Out of 12 crystals of space group C222, which one comes to an effective electron mass of 0.179 mₑ, within 0.030 mₑ? We check the candidates one after another with PBE in CP2K 2026.2.

The minimum direct gap of every candidate is known from previous calculations. Here they are:

```
candidate  minimum direct gap (eV)
ZrHf3O8                       4.26
Zr2HfSnO8                     3.78
AlGa2P3                       1.77
Zr2HfSiO8                     3.35
Ge2CO6                        3.11
ZrHfGe2O8                     2.68
Zr2GeO6                       4.61
Al2SbAs                       1.20
Zr3HfS8                       0.35
ZrGe2O6                       4.07
Zr3HfO8                       4.04
Si2CO6                        6.87
```

For crystals of space group C222, earlier results show that minimum direct gap and effective electron mass tend to rise together: a larger minimum direct gap mostly means a larger effective electron mass. We use this to pick the next candidate. We start with Zr2HfSnO8, which comes out at 1.050 mₑ. That is too high, so the next pick has a smaller minimum direct gap: Al2SbAs, at 1.20 eV. It gives 0.136 mₑ. Drawing a straight line through the last two points suggests a minimum direct gap of roughly 1.32 eV. The nearest remaining candidate is AlGa2P3 (1.77 eV), which gives 0.190 mₑ. This crystal fits the target of 0.179 mₑ, and the search ends here.